Choice of shear strain between [100] and [010] for a required mean nearest-neighbour distance in BaAg2SnS4 (I222)

Task: find the shear strain between [100] and [010] at which the mean nearest-neighbour distance of BaAg2SnS4 (I222) reaches 2.5470 Å, within 0.0010 Å. Calculations use PBE in GPAW 26.7.0. We can run at 0, +2.25, +4.5 and +6.75 % and at no other setting.

We begin at +6.75 % and get 2.5358 Å.
Run one was made at an extreme setting and came out too low. That leaves settings on one side only. +2.25 % is next, with a result of 2.5496 Å.
The target lies between the results at +2.25 % and +6.75 %. Next is +4.5 %, between them. It gives 2.5441 Å.
No setting meets the tolerance. The target 2.5470 Å lies between the results for +2.25 % and +4.5 %, two neighbouring settings. Neither is close enough. The nearest is +2.25 %, with 2.5496 Å. A straight line between the two results reaches the target at about +3.3 %.